### The density of states near the Fermi level of crystals that contain ruthenium: locating a crystal with a wanted value

Here it is shown how one of 14 crystals that contain ruthenium can be found with a density of states near the Fermi level within 0.030 states/eV per atom of 0.452 states/eV per atom. Each calculation is made with MS2 in VASP and covers a single candidate. For the relaxation of the crystal structures, which was done before these calculations, PBEsol had been used. The following table lists the mean atomic mass of each candidate, which is already known.

<table>
<tr><th>candidate</th><th>mean atomic mass (u)</th></tr>
<tr><td>La2AlRuO6 (I4/m)</td><td>50.2</td></tr>
<tr><td>FeRu (P4/nmm)</td><td>78.5</td></tr>
<tr><td>MnGa2Ru (P4/mmm)</td><td>73.9</td></tr>
<tr><td>Co3Ni2Ru (Pmmm)</td><td>65.9</td></tr>
<tr><td>CoNiRuSi6 (Imm2)</td><td>43.0</td></tr>
<tr><td>ZnRuP2 (R3m)</td><td>57.1</td></tr>
<tr><td>CoRuSi4 (R-3m)</td><td>45.4</td></tr>
<tr><td>Ba2TaRuO6 (P4/mmm)</td><td>65.3</td></tr>
<tr><td>CoPtRu2Si4 (Pm)</td><td>71.1</td></tr>
<tr><td>Ru2SiGe (Pmn2_1)</td><td>75.7</td></tr>
<tr><td>Co3Au3Ru2 (P4mm)</td><td>121.2</td></tr>
<tr><td>Co2RuSi6 (P-3m1)</td><td>43.0</td></tr>
<tr><td>NiRu2Mo2Si4 (P3m1)</td><td>62.8</td></tr>
<tr><td>Co3Ni3Ru2 (P-4m2)</td><td>69.4</td></tr>
</table>

Among crystals that contain ruthenium, a higher mean atomic mass has mostly been found together with a higher density of states near the Fermi level in earlier results. The search is guided by this rule.

1. First, CoPtRu2Si4 is calculated, and a value of 0.200 states/eV per atom is found.
2. This result is too low, so a crystal with a higher mean atomic mass is chosen next: Ru2SiGe, whose mean atomic mass is 75.7 u. It gives 0.655 states/eV per atom.
3. A lower mean atomic mass should bring the value down, so MnGa2Ru is chosen, with 73.9 u. Its result is 0.438 states/eV per atom.

This result lies within the tolerance, and the search among the crystals is stopped here after three runs.